Setting the density of states near the Fermi level of WGe2 (I4/mmm) by varying the thickness of a film with (101) faces

At which thickness of a film with (101) faces does the density of states near the Fermi level of WGe2 (I4/mmm) reach 0.388 states/eV per atom, within 0.002 states/eV per atom? Runs with r2SCAN in VASP answer this. The choice is limited to 6.1, 9.2, 12.3 and 15.3 Å, since calculations are possible at these settings and at no others.

The first run, at 6.1 Å, gives 0.629 states/eV per atom. The opening run, at the extreme setting, gave a value above the target. That leaves settings on a single side, and 12.3 Å came next, with a result of 0.382 states/eV per atom. Since the target falls between the results at 6.1 Å and 12.3 Å, the next run is at 9.2 Å, between them. It gives 0.388 states/eV per atom. Since the result is within the tolerance, the search ends.

The following table gathers these runs in the order in which they were made.

```
thickness (Å)  DOS within 0.2 eV of the Fermi level (states/eV per atom)
6.1                                                                0.629
12.3                                                               0.382
9.2                                                                0.388
```